The search covers 14 crystals of three elements and seeks an effective hole mass of 1.138 mₑ, within 0.080 mₑ. The effective hole mass of each candidate is calculated separately with LDA in CP2K. The table below lists the band gap of every candidate, taken from earlier calculations.

```json
[
  {"candidate": "TiSiS4", "structure": "P-4m2", "band gap (eV)": 0.5},
  {"candidate": "Al2InSb3", "structure": "P3m1", "band gap (eV)": 0.8},
  {"candidate": "Mg6TeSe5", "structure": "P31m", "band gap (eV)": 2.2},
  {"candidate": "CdH2O2", "structure": "P-3m1", "band gap (eV)": 1.5},
  {"candidate": "MgZnSe2", "structure": "Pmc2_1", "band gap (eV)": 1.7},
  {"candidate": "InBN2", "structure": "P-4m2", "band gap (eV)": 0.9},
  {"candidate": "Zn4CdTe5", "structure": "I-4m2", "band gap (eV)": 1.2},
  {"candidate": "CaSO4", "structure": "Cmcm", "band gap (eV)": 6.0},
  {"candidate": "MgGeN2", "structure": "I-42d", "band gap (eV)": 3.0},
  {"candidate": "YAlN2", "structure": "P3m1", "band gap (eV)": 1.9},
  {"candidate": "ScAlP2", "structure": "P3m1", "band gap (eV)": 1.5},
  {"candidate": "GaInSe2", "structure": "P-3m1", "band gap (eV)": 0.3},
  {"candidate": "Al2GaP3", "structure": "P3m1", "band gap (eV)": 1.4},
  {"candidate": "Mg3TeSe2", "structure": "Cmc2_1", "band gap (eV)": 2.2}
]
```

The choice of candidates is guided by earlier results for crystals of three elements, in which a larger band gap mostly coincides with a larger effective hole mass.

1. The first candidate is Al2InSb3, with an effective hole mass of 0.127 mₑ.
2. To raise the value, the next candidate is Mg6TeSe5, with a larger band gap of 2.2 eV. Its result is 0.483 mₑ.
3. The result lies below the target. The search therefore moves to MgGeN2, whose band gap is larger at 3.0 eV, and obtains 0.557 mₑ.
4. Too low a value calls for a larger band gap, so CaSO4 (6.0 eV) follows. It gives 3.195 mₑ.

The search ends without a match. According to the results obtained and the rule guiding the search, the wanted crystal should have a band gap between 3.0 eV and 6.0 eV, yet no candidate still untried falls in this range. The nearest value, 0.557 mₑ, belongs to MgGeN2.